Target: a lattice parameter c of 7.345 Å for Re3B (Cmcm), within 0.003 Å. The setting varied is pressure, and each run is carried out with PBE in VASP. No intermediate settings are available, as runs are limited to 0, 3, 6 and 9 GPa.

The search begins with a run at 3 GPa. The result is 7.324 Å.

Because pressure usually shortens the lattice parameters and the current value is too low, the workflow selects 0 GPa as the next setting. It returns 7.346 Å.

This meets the target of 7.345 Å within the tolerance, which concludes the search.

For reference, interpolating between runs places exactly 7.345 Å at around 0.14 GPa.